Out of 8 crystals of space group P4mm, which one comes to a density of 4.3 g/cm³, within 0.2 g/cm³? We check the candidates one after another with PBE in the unnamed code. To guide the search, the mean atomic mass of each candidate is listed below:

```
candidate  mean atomic mass (u)
HgPbH3                       82
NaRuS3                       44
BaCu3                        82
Ca3Si2N                      32
TiSn2Te3                    111
C                            12
NiF                          39
TiPdBr3                      79
```

Past results for crystals of space group P4mm point the way, since a higher mean atomic mass in these crystals has mostly come with a higher density.

The first candidate is C, with a density of 2.2 g/cm³.

The value lies below the target. A crystal with a higher mean atomic mass should help, so NaRuS3 (44 u) is next, giving 3.3 g/cm³.

The last two results, joined by a straight line, reach the target at a mean atomic mass of about 73 u. Among the remaining crystals, TiPdBr3 is nearest with 79 u, giving 4.4 g/cm³.

This crystal fits the target of 4.3 g/cm³, and the search ends here.